Calculations with PBE in Quantum ESPRESSO were run to find the strain along [0001] under uniaxial stress that brought the minimum direct gap of MgGeN2 (R-3m) to 2.725 eV within 0.009 eV. Only the settings -1.6, -0.8, 0, +0.8 and +1.6 % were available for runs.

The search started at 0 %, which gave 2.678 eV. This was too low. With only one run, the direction was not yet known, so a second run was made at -1.6 %. It gave 2.761 eV. A linear estimate from the last two results put the target at about -0.91 %. The run was made at -0.8 %, the closest setting, and gave 2.719 eV. The result met the target of 2.725 eV within the tolerance, so no further runs were made.

A complete log of the runs, in order of execution, follows.

| strain (%) | minimum direct gap (eV) |
|---|---|
| 0 | 2.678 |
| -1.6 | 2.761 |
| -0.8 | 2.719 |